We searched for the biaxial strain in the (001) plane at which BN (zinc blende) had a volume per atom of 5.47 Å³, allowing a deviation of 0.02 Å³. All runs used PBE+D3(BJ) in VASP. We could only run calculations at -4.5, -3, -1.5 and 0 %, so we limited the search to these settings.

The first run, at 0 %, gave 5.87 Å³.

We were too high at this stage. Since stretching a crystal usually gives it more volume, we moved to -3 %, on the side that should correct this. That run gave 5.59 Å³.

A straight line through the last two runs reached the target at about -4.3 %. The nearest setting available was -4.5 %, which gave 5.46 Å³.

Since this was close enough to the target of 5.47 Å³, no further runs were needed.